Calculations with PET-OMAD-S, performed in UPET for one candidate at a time, are used to find which of 11 crystals of space group P4/mmm has an elastic constant C11 of 222 GPa to within 10 GPa.

The candidates and their volume per atom, as known from earlier calculations, are given in the table below.

| candidate | volume per atom (Å³) |
|---|---|
| Y2InPdPb4 | 24.7 |
| GeSnS2 | 21.4 |
| LiAgCl2 | 19.1 |
| ZnNiAu2 | 14.3 |
| Ba2InPO6 | 13.1 |
| TiTaVAl5 | 15.3 |
| Al2RhIr | 13.2 |
| AlGaBi2 | 24.8 |
| Ta2SiC | 13.8 |
| Al5AuW2 | 15.3 |
| Al4CuIr | 16.5 |

Earlier results for crystals of space group P4/mmm show that those with a larger volume per atom mostly have a lower elastic constant C11. This guides the choice of candidates. Y2InPdPb4 is calculated first. Its elastic constant C11 is 75 GPa. Since the result is too low, the search moves to a smaller volume per atom. The candidate LiAgCl2, whose volume per atom is 19.1 Å³, gives 63 GPa. Contrary to expectation, the result for LiAgCl2 moves away from the target. Since the volume per atom does not account for everything, the search is continued. As the result falls short of the target, the next candidate should have a smaller volume per atom. Ba2InPO6, at 13.1 Å³, is chosen and yields 230 GPa. The search among the crystals is therefore complete, with this crystal meeting the target of 222 GPa.